We look for the biaxial strain in the (0001) plane that brings the minimum direct gap of GaN (wurtzite) to 2.322 eV, allowing a deviation of 0.040 eV. Each run uses G0W0@PBE in ABINIT. Before these calculations, the structures had been relaxed with PBE. We are restricted to runs at 0, +1.5, +3 and +4.5 %.

A first run is made at 0 %, and it gives 2.544 eV. Next comes +1.5 %, which gives 2.309 eV. It is chosen because the first run, made at the extreme setting, gave a value that was too high, so only settings on the opposite side are left to try. That result is close enough to 2.322 eV, and the search stops after two runs.